**Strain along [110] under uniaxial stress as a control parameter for the volume per atom of ZrHfN2 (P4/mmm)**

For ZrHfN2 (P4/mmm), the strain along [110] under uniaxial stress required to bring the volume per atom to 11.821 Å³, within 0.006 Å³, was established by a series of PBE calculations with VASP. Runs can be performed only at the settings -1.5, -1, -0.5 and 0 %, and no intermediate values are accessible.

The search was started at 0 %, where 11.896 Å³ was found.

The value obtained so far was too high. Since stretching a crystal usually gives it more volume, the search moved to -0.5 %, which gave 11.858 Å³.

Linear estimation from the last two runs gives approximately -0.99 %. The calculation was therefore performed at -1 %, the nearest setting available, and gave 11.820 Å³.

Agreement within the tolerance was thereby reached after three runs, and the search was ended.

The following table collects every run described in this section, in the sequence in which it was carried out.

| strain (%) | volume per atom (Å³) |
|---|---|
| 0 | 11.896 |
| -0.5 | 11.858 |
| -1 | 11.820 |